### Finding the biaxial strain in the (0001) plane that gives Al2AsP (R3m) a chosen volume per atom

At which biaxial strain in the (0001) plane does the volume per atom of Al2AsP (R3m) come to 23.745 Å³, within 0.080 Å³? The following runs with RPBE in GPAW 26.7.0 settle this. In this workflow the setting can take the values 0, +1.5, +3 and +4.5 % and nothing in between.

We start at 0 % and obtain 22.676 Å³.

The next run uses +1.5 %. It was chosen because the value so far is too low and because stretching a crystal usually gives it more volume. The result is 23.200 Å³.

The linear estimate from the last two runs is about +3.1 %, so the next run is at +3 %, the nearest available setting. It gives 23.735 Å³.

With that, the target is reached within the tolerance and the workflow stops.